# The strain along [110] under uniaxial stress at which Pb4Te3Se (Pm-3m) reaches the volume per atom I was after

For Pb4Te3Se (Pm-3m), I searched for the strain along [110] under uniaxial stress that sets its volume per atom to 32.42 Å³, within 0.02 Å³, using PBEsol in VASP. The settings available to me were limited to -2, -1, 0, +1 and +2 %.

My first run, at 0 %, gives 32.23 Å³. So far the value was too low. It is well established that stretching a crystal usually gives it more volume, so the next setting to try was +1 %, and it gave 32.32 Å³.

By a straight line through the last two points, the target should lie around +2.1 %. At +2 %, the nearest setting, the result is 32.43 Å³. This falls within the tolerance, and I stopped there.